Screening of crystals that contain lead by volume per atom

The volume per atom was to come to 41.5 Å³, within 0.7 Å³, for one of 10 crystals that contain lead. The candidates were calculated singly with PBEsol in Quantum ESPRESSO 7.5. The table below lists the known mean atomic mass of each candidate.

| candidate | structure | mean atomic mass (u) |
|---|---|---|
| Pb2TeSe | Pmma | 155.24 |
| Pb2OF2 | Cmmm | 93.68 |
| PbTe | P6_3/mmc | 167.40 |
| In2PbO4 | Ama2 | 71.55 |
| SnPb4Se5 | I4/mmm | 134.24 |
| CaHf2PbO6 | P4/mmm | 70.03 |
| Si2Ge3Pb2C | Fmm2 | 87.56 |
| MgPbTeSe | R3m | 109.52 |
| Ti2NbPbO6 | P4/mmm | 49.18 |
| GePbC2 | P-4m2 | 75.96 |

The candidates were ordered using earlier results for crystals that contain lead: in those, a higher mean atomic mass mostly meant a larger volume per atom.

For Pb2TeSe, the first candidate, the volume per atom came out as 31.3 Å³. Since the value fell short of the target, PbTe, with its higher mean atomic mass of 167.40 u, was taken next, giving 41.3 Å³. This was the crystal that was sought, and the search stopped after two runs.